For W3MoSe4S4 (P3m1), which biaxial strain in the (0001) plane gives a volume per atom of 17.367 Å³, within 0.050 Å³? I find out by running GFN1-xTB calculations in tblite. For this exercise, runs are possible at -3, -2, -1 and 0 % only.

Starting at -3 %, I obtain 17.059 Å³. The current result is too low. I use the fact that stretching a crystal usually gives it more volume to choose the side, and run -2 %. The result is 17.363 Å³. This meets the target of 17.367 Å³ within the tolerance, and the search stops.